This section describes a search among 13 films with (100) faces for a work function of 3.913 eV (tolerance 0.060 eV). Candidates were calculated sequentially with PBEsol in VASP 6.6.1. Each candidate's mean nearest-neighbour distance is already known from earlier calculations, and the values are tabulated as follows.

```
candidate        crystal structure                    film  mean nearest-neighbour distance (Å)
RuPbO4(100)                P-42_1m                   9.5 Å                               1.9165
ZrHfO4(100)                   Cmmm                   3.4 Å                               2.0420
PdPtAs4(100)                   P-1                   4.2 Å                               2.5226
CdAg3(100)                    Pnnm                   5.0 Å                               2.8377
NiPtSiGe(100)               Pmn2_1                   8.7 Å                               2.3436
CaPd2AsP(100)                    –   9 Å, P at the surface                               2.4851
Al6Ga4Ni5(100)                   –  8 Å, Ga at the surface                               2.4721
TaAs2(100)                    C2/m                   8.1 Å                               2.6058
ZrTiPt2Si2(100)             Pmn2_1                   5.8 Å                               2.4842
CoIrSi2(100)                  P2_1                   9.1 Å                               2.3087
In(100)                     I4/mmm                   8.4 Å                               3.2158
RuO2(100)                 P4_2/mnm                   4.5 Å                               1.8882
CeFeSi(100)                 P4/nmm                   8.0 Å                               2.3902
```

Earlier results for films with (100) faces show that those with a larger mean nearest-neighbour distance mostly have a smaller work function, and this trend was used to guide the choice of candidates.

The first candidate is TaAs2(100), for which the work function comes out at 4.692 eV. Being above the target, this result points to a larger mean nearest-neighbour distance. CdAg3(100), with 2.8377 Å, was therefore calculated next and gives 4.369 eV. A straight line through the last two results puts the target at a mean nearest-neighbour distance of about 3.1651 Å. Of the remaining candidates, In(100) comes closest (3.2158 Å), and it gives 3.945 eV. Its value matches the target of 3.913 eV within the tolerance, so this is the crystal being looked for.